### Dependence of the density of LiLaPbP2 (Pmmm) on the biaxial strain in the (001) plane

The aim is to find the biaxial strain in the (001) plane at which the density of LiLaPbP2 (Pmmm) reaches 6.54 g/cm³, within 0.01 g/cm³. Calculations with vdW-DF-cx in SIESTA 5.4.2 are used to answer this. Calculations are available only at the settings -2.25, -1.5, -0.75 and 0 %.

At 0 %, the first calculation yields 6.33 g/cm³.

The value so far is too low. Since stretching a crystal usually lowers its density, the next run used -0.75 %, which gave 6.40 g/cm³.

A linear estimate from the last two results places the target near -2.25 %. The closest setting that can be used is -2.25 %, and it yields 6.54 g/cm³.

That result is within the tolerance, and the search is complete after three runs.